Among 10 crystals of four elements, one is sought whose band gap lies within 0.1 eV of 2.3 eV. Each candidate is calculated in turn with PBEsol in the unnamed plane-wave code.

For each candidate, the formation energy is already available from previous calculations, as follows.

| candidate | structure | formation energy (eV/atom) |
|---|---|---|
| AlGa3As2N2 | Cmm2 | -0.248 |
| Ti6ZnAlC2 | P4/mmm | -0.597 |
| KScZr2O6 | Amm2 | -3.098 |
| SrSc2TiO6 | Pmc2_1 | -3.225 |
| ZrHfPb2O6 | Fm-3m | -2.507 |
| Hf3Ge3N4O6 | Amm2 | -1.725 |
| ZrHf3CN3 | Amm2 | -1.704 |
| TiMoSiC3 | P3m1 | 0.142 |
| AlGa3Bi3As | Pmm2 | -0.005 |
| BaTi2PbO6 | P4/mmm | -2.794 |

Within crystals of four elements, the formation energy and the band gap have so far tended to move in opposite directions, those with a higher formation energy mostly having a smaller band gap. This informs the selection.

First to be calculated is AlGa3As2N2, with 0.0 eV. Too low. Moving to a lower formation energy, the search takes ZrHfPb2O6, whose formation energy is -2.507 eV/atom, and obtains 2.4 eV. The result matches the target of 2.3 eV, so this crystal is the one looked for, found after two runs.